This search covers 10 crystals that contain niobium and looks for a formation energy of -1.56 eV/atom within 0.04 eV/atom, using LDA as implemented in VASP for one candidate after another.

From earlier calculations we already know the mean nearest-neighbour distance of every candidate. Here they are:

<table>
<tr><th>candidate</th><th>structure</th><th>mean nearest-neighbour distance (Å)</th></tr>
<tr><td>Hf2Nb2C3N</td><td>R3m</td><td>2.2293</td></tr>
<tr><td>Ta2NbP3</td><td>Ima2</td><td>2.4085</td></tr>
<tr><td>Hf3Nb2C5</td><td>R-3m</td><td>2.2511</td></tr>
<tr><td>Nb4AsP3</td><td>C2</td><td>2.5155</td></tr>
<tr><td>Ta2NbSi6</td><td>C222</td><td>2.5562</td></tr>
<tr><td>TaNb5N6</td><td>Cm</td><td>2.1923</td></tr>
<tr><td>TiTaNbMo3</td><td>Cmm2</td><td>2.6865</td></tr>
<tr><td>TaNbAl2Se8</td><td>C2/m</td><td>2.4945</td></tr>
<tr><td>HfNb2CN2</td><td>I4/mmm</td><td>2.1984</td></tr>
<tr><td>K2TaNbO6</td><td>R3m</td><td>2.1179</td></tr>
</table>

To pick candidates we lean on earlier results for crystals that contain niobium: those with a larger mean nearest-neighbour distance mostly have a higher formation energy.

Our first calculation is for Hf2Nb2C3N: -1.11 eV/atom.

The result is above the target. We move to a smaller mean nearest-neighbour distance and pick K2TaNbO6 (2.1179 Å), which gives -3.01 eV/atom.

Drawing a straight line through the last two points, we expect the target near a mean nearest-neighbour distance of 2.2029 Å. So we take HfNb2CN2 (2.1984 Å) and get -1.35 eV/atom.

From the two latest results, a straight line gives a mean nearest-neighbour distance of roughly 2.1882 Å. Among those left, TaNb5N6 is nearest with 2.1923 Å, and its result is -1.55 eV/atom.

This is close enough to the target of -1.56 eV/atom, and the search ends with this crystal after four runs.